## Search for the strain along [010] under uniaxial stress that gives SrCa3Si8 (C222) a target volume per atom

The search concerns SrCa3Si8 (C222): which strain along [010] under uniaxial stress gives a volume per atom of 21.15 Å³, within 0.02 Å³? It is carried out with PET-OMat-S in UPET 0.3.1. Runs are restricted to the settings -3.6, -2.4, -1.2 and 0 %.

First, -1.2 % is tried, giving 21.37 Å³.
The value so far is too high. Since stretching a crystal usually gives it more volume, -2.4 % was run next. It gave 21.26 Å³.
The last two runs, joined by a straight line, point to about -3.6 %. At -3.6 %, the nearest available, 21.16 Å³ is obtained.
This result lies within the tolerance, so no further runs are needed. Total: three runs.